Setting the minimum direct gap of HfSiO4 (I4_1/amd) through the strain along [001] under uniaxial stress

The aim here is to find the strain along [001] under uniaxial stress at which HfSiO4 (I4_1/amd) has a minimum direct gap of 9.106 eV, within 0.008 eV, using GLLB-SC calculations in GPAW 26.7.0. Before these calculations, all structures had been relaxed with HSE06. Calculations can be carried out only at -1, -0.5, 0, +0.5 and +1 %, so any answer is restricted to these settings.

A first calculation at 0 % returns 9.065 eV.

The result falls short of the target. To establish the direction, a further run is made at -0.5 %, returning 9.106 eV.

This lies within the tolerance, so the search ends.